Selecting by density from a set of crystals of space group Fmmm

Problem: among 16 crystals of space group Fmmm, find one with a density within 0.500 g/cm³ of 6.354 g/cm³. Method: PBEsol, in VASP, calculating one candidate after another. To guide the search, we use the mean atomic mass of each candidate, which is already available:

```
candidate      mean atomic mass (u)
LaCu2Si2                      64.43
HgSi4                         62.59
MnFe2                         55.54
SrCa3As2H2                    44.96
MnHg2Ge2                     120.28
Ta6W                         181.36
CdCuSi                        68.01
ReMo2                        126.04
Cs2Pt3S4                     108.81
Cs2Pb2I3Br2Cl                125.62
W3Mo2                        148.68
Rb2Ni3S4                      52.81
AgRe2                        160.10
Cs2AgAuBr2Cl4                 87.23
Li2AgAuO2                     58.45
W2Mo3                        131.11
```

For crystals of space group Fmmm, earlier results suggest that the density tends to be higher when the mean atomic mass is higher. We let this guide the search.

The first candidate is Cs2AgAuBr2Cl4, and its density comes out as 4.829 g/cm³. The value falls short, which points to a crystal with a higher mean atomic mass. For Cs2Pt3S4 (mean atomic mass 108.81 u) the calculation yields 6.842 g/cm³. This is the crystal we were looking for, so the search ends after two runs.